Which strain along [001] under uniaxial stress gives AlGa2Ag3O6 (C2/m) the mean nearest-neighbour distance we want?

At which strain along [001] under uniaxial stress does the mean nearest-neighbour distance of AlGa2Ag3O6 (C2/m) reach 1.9816 Å, to within 0.0004 Å? Calculations with PBEsol in VASP can answer that. The calculations can only be run at a fixed set of settings: -1, 0, +1 and +2 %.

The first run, at 0 %, gives 1.9760 Å. The result so far is too low, and physics points the way: stretching a crystal usually moves its atoms apart. Moving accordingly to +1 % gives 1.9788 Å. A straight line through the last two runs reaches the target at about +2.0 %. The nearest available setting is +2 %, which gives 1.9818 Å. That meets the target within the tolerance, so no further runs are needed.